The question is at which share of S replaced by Te the mean nearest-neighbour distance of Ga8Se5S3 (single layer) reaches 2.419 Å, within 0.005 Å, and r2SCAN calculations in VASP are used to find it. The calculations can only be done at 0, 33.3, 66.7 and 100 %, not at values in between.

At 100 %, the first result is 2.484 Å.

The first run used the setting at the very end of the range, and its result was too high, so the search continued with the settings on the only side left, beginning with 33.3 %. It gave 2.422 Å.

The result is within the tolerance, which ends the search after two runs.